Among 11 crystals of space group P-3m1 that contain oxygen, we seek a mean nearest-neighbour distance of 2.0891 Å, allowing a deviation of 0.0070 Å. Calculations with HSE06 in the unnamed plane-wave code proceed one candidate at a time. For every candidate the mean atomic mass is already known. The table gives it.

```
candidate,mean atomic mass (u)
Ti3NO2,32
Mg2NbO3,32
Ti3PO2,34
La2O3,65
Ti3SbO2,50
Ba3Zr2HfO9,61
Ba2SrFe3O9,45
BaSr2Fe3O9,42
SrCa3Nb2O9,36
Ba3ZrTi2O9,50
Ti3AsO2,42
```

For crystals of space group P-3m1 that contain oxygen, previous results indicate that mean atomic mass and mean nearest-neighbour distance mostly rise together, so that a higher mean atomic mass points to a larger mean nearest-neighbour distance. This serves as a guide in the search.

The first candidate is Ba3Zr2HfO9, and its mean nearest-neighbour distance comes out as 2.2647 Å.

Too high a value calls for a lower mean atomic mass. With 42 u, BaSr2Fe3O9 fits, and its calculation yields 2.0892 Å.

Here the result agrees with the target of 2.0891 Å, which identifies this crystal as the one sought.